## Finding the share of Sn replaced by Ga that gives BaSn5 (P6/mmm) a target lattice parameter a

Which share of Sn replaced by Ga gives BaSn5 (P6/mmm) a lattice parameter a of 5.328 Å, to within 0.040 Å? Runs with PBEsol in GPAW settle the question. Only the settings 0, 20, 60, 80 and 100 % are available for runs.

At 20 %, the first calculation yields 5.214 Å.

That is too low, and one run does not show which way to go, so the second run uses 0 %. It gives 5.333 Å.

With this result the search is complete.